The question here is at which pressure the lattice parameter a of ZnS (zinc blende) reaches 5.391 Å, within 0.010 Å. I answered it with PBE calculations in VASP. I should say that runs are possible at 0, 2.5, 5, 7.5 and 10 GPa and at nothing in between.

The first run was at 10 GPa, with a result of 5.246 Å. The value so far is too low. Since pressure usually shortens the lattice parameters, the next setting belongs on the side that corrects this, so I tried 7.5 GPa, which gives 5.287 Å. A straight line through the last two runs reaches the target at about 1.2 GPa. The nearest setting available is 0 GPa, which gave 5.445 Å. A linear estimate from the last two runs gives about 2.6 GPa. The next run was therefore at 2.5 GPa, the nearest available setting, with a result of 5.385 Å. This result is close enough to 5.391 Å, so no further runs are needed. The search took four runs in total.